Which of 15 films that contain zinc has an electron affinity of 4.103 eV, within 0.070 eV? We calculate the electron affinity with LDA in CP2K, one candidate at a time. We take the crystal structures from relaxations carried out beforehand with r2SCAN. The table below lists the band gap for every candidate, taken from earlier calculations.

\begin{tabular}{lrrr}
\hline
candidate & crystal structure & film & band gap (eV) \\
\hline
Zn2CdSe3(11-20) & P3m1 & 6.1 Å & 1.672 \\
ZnO(110) & zinc blende & 8.1 Å & 1.214 \\
MgZn2Se3(11-20) & P3m1 & 6.1 Å & 2.062 \\
Zn2Cd2HgS5(11-20) & R3m & 6.0 Å & 1.825 \\
ZnSnO3(0001) & R-3 & 14.0 Å & 1.726 \\
ZnCdHgTe3(11-20) & P3m1 & 9.0 Å & 1.232 \\
ZnAsS(010) & Pnma & 3.7 Å & 0.931 \\
ZnTe(10-10) & P6\_3mc & 3.7 Å & 1.927 \\
Zn2CdS3(110) & Cmc2\_1 & 5.8 Å & 2.208 \\
MnZnS2(11-20) & P3m1 & 5.8 Å & 0.637 \\
CaZn2Sb2(10-11) & P-3m1 & 10.2 Å & 0.327 \\
ZnGeN2(11-20) & R3m & 9.6 Å & 0.335 \\
ZnS(110) & zinc blende & 7.6 Å & 2.361 \\
ZnCd2Se2S(100) & I-4m2 & 4.2 Å & 1.963 \\
La2ZnNiO6(11-20) & R-3 & 11.0 Å & 0.490 \\
\hline
\end{tabular}

The choice of the next candidate follows a trend seen in earlier results for films that contain zinc: a larger band gap mostly comes with a smaller electron affinity.

The search starts with ZnS(110). Its electron affinity is 3.736 eV. Since the result falls short of the target, the next candidate has a smaller band gap. We take ZnCd2Se2S(100) (1.963 eV) and find 3.884 eV. A linear estimate from the last two results places the target near a band gap of 1.374 eV. We take ZnCdHgTe3(11-20), the closest of those left at 1.232 eV, and obtain 4.085 eV. With this crystal the search reaches its goal. It takes three runs in all.